The goal is an in-plane stress of 5.503 GPa, within 0.700 GPa, for ScInN2 (R-3m), and the setting we vary is the biaxial strain in the (0001) plane. All runs use PBE in CP2K. The settings open to us are -2, -1, +1 and +2 %, and no runs are possible in between.

A first run at +1 % comes out at 3.986 GPa. Our current value is too low. Physics points the way here: more stretching needs more tensile stress. Following that, we moved to +2 % and obtained 7.651 GPa. The search ends without a setting that meets the tolerance. The target of 5.503 GPa lies between the results for the neighbouring settings +1 % and +2 %, but neither comes close enough. The nearer of the two is +1 %, with 3.986 GPa, and a straight line between the two results reaches the target at about +1.4 %.